Selection of a crystal by transverse speed of sound from crystals of four elements

Among 11 crystals of four elements, a crystal with a transverse speed of sound of 1.939 km/s, within 0.100 km/s, was sought. Candidates were calculated one after another with SevenNet-l3i5 in SevenNet. The table below gave the known mean atomic mass of each candidate.

| candidate | structure | mean atomic mass (u) |
|---|---|---|
| HfTiCrN3 | P3m1 | 53 |
| AlInBiAs | R3m | 106 |
| Ni2Cu3AgSn2 | Pm | 82 |
| Sr2PtSO6 | C2/m | 50 |
| LaScNb2O8 | C2 | 41 |
| HfWMo2N4 | P2/m | 76 |
| YGaCu2O4 | Imm2 | 44 |
| BaSrHf2O6 | Fm-3m | 68 |
| Ti5AlSiC3 | R3m | 33 |
| Si4GeSnN8 | P1 | 30 |
| MgZnCd2Te4 | P3m1 | 103 |

The choice of candidates followed earlier results for crystals of four elements, in which a higher mean atomic mass mostly came with a lower transverse speed of sound.

Calculation began with MgZnCd2Te4, whose transverse speed of sound came out at 1.583 km/s. The result fell short of the target, and Ni2Cu3AgSn2, whose mean atomic mass was 82 u, was chosen for its lower mean atomic mass. It gave 1.637 km/s. A result that low called for a lower mean atomic mass. The next candidate, BaSrHf2O6, with a mean atomic mass of 68 u, gave 3.554 km/s. A linear estimate through the last two results suggested a mean atomic mass near 80 u. The nearest remaining candidate, HfWMo2N4 at 76 u, yielded 3.093 km/s. The search ended without a match. From the results so far and the rule that guided the search, the wanted crystal was expected to have a mean atomic mass between 76 u and 82 u, but none of the untried candidates fell in that range. The closest result was that of Ni2Cu3AgSn2, at 1.637 km/s.